The question was at which pressure the change in volume per atom of BaAl2SnO6 (P4/mmm) would reach -3.009 %, within 0.400 %, and we answered it with rigid-ion Morse calculations in LAMMPS 22 Jul 2025. Only the settings 4, 8, 12 and 16 GPa are admissible for the calculations.

At 4 GPa, the starting point, the calculation gave -1.996 %. That first run, at the outermost setting, gave a value that was too high. Nothing lay past it, so we went the other way to 12 GPa, and the result was -5.418 %. A straight line through the last two runs reached the target at about 6.4 GPa. The nearest setting available was 8 GPa, and it gave -3.790 %. We had bracketed -3.009 % between the neighbouring settings 4 GPa and 8 GPa, but both results missed it by more than the tolerance. 8 GPa was the closer, with -3.790 %. If we drew a straight line between the two, it met the target at around 6.3 GPa.